We want to know at which pressure the volume per atom of IrO2 (rutile) reaches 10.489 Å³, within 0.010 Å³. We answer this with PET-OMAD-S calculations in UPET. Runs are available at 0, 1.5, 3 and 6 GPa and at no other settings.

Starting at 0 GPa, we get a result of 10.524 Å³.

The value obtained so far is too high. Since pressure lowers the volume per atom, the next run uses 1.5 GPa, which gives 10.469 Å³.

The search ends without a match. The target of 10.489 Å³ falls between the results of 0 GPa and 1.5 GPa, which are adjacent among the available settings, yet neither comes within the tolerance. Of the two, 1.5 GPa is closer, at 10.469 Å³, and linear interpolation puts the target near 1.0 GPa.